The question is at which biaxial strain in the (110) plane the band gap of BaS (rock salt) reaches 2.005 eV, within 0.006 eV. We answer it with WC calculations in FLEUR. The structures weren't relaxed again. They had been relaxed with PBEsol before. The set of possible runs is limited to -2.4, -1.6, -0.8 and 0 %.

The first run, at 0 %, gives 2.042 eV.

So the opening run was at the edge of the range, and it gave too high a value. There is no room to go further out, which means every remaining candidate is on one side. We take -0.8 % next and get 2.005 eV.

That meets the target of 2.005 eV within the tolerance. The search took two runs in total.